The target is an effective hole mass of 1.39 mₑ, within 0.05 mₑ. There are 8 crystals of two elements to choose from. Each is calculated in turn with LDA in Elk 10.4.9. These calculations start from structures relaxed with a different method, PBE.

We start from known values of the minimum direct gap. Earlier calculations give them for all candidates, as listed below.

```
candidate,minimum direct gap (eV)
PbTe (rock salt),0.7
PbS (rock salt),0.4
RbBr (rock salt),3.8
Li2O (antifluorite),5.2
CuI (zinc blende),0.9
PbSe (rock salt),0.3
CuCl (zinc blende),0.4
CdS (zinc blende),0.8
```

For crystals of two elements, earlier results link the minimum direct gap and the effective hole mass. A larger minimum direct gap mostly means a larger effective hole mass. The choice of candidates follows this rule.

1. First, CuI is calculated. The result is 0.36 mₑ.
2. Too low. A crystal with a larger minimum direct gap is next. RbBr has 3.8 eV and gives 1.42 mₑ.

This is the crystal we were looking for. No more candidates are needed.